For OsTcO6 (P4/mmm), we look for the pressure that brings the lattice parameter c to 3.70 Å, within 0.01 Å. The runs are done with PBEsol in Quantum ESPRESSO. Runs can only be done at 0, 4, 8 and 16 GPa. Nothing in between is available.

A first run at 0 GPa gives a value of 3.72 Å. We know that pressure usually shortens the lattice parameters. With the value so far too high, the next setting to try is 8 GPa. It gives 3.68 Å. The linear estimate from the last two runs puts the target near 4.0 GPa. We run at 4 GPa, the closest setting, and obtain 3.70 Å. The target of 3.70 Å is met within the tolerance, and the search finishes after three runs.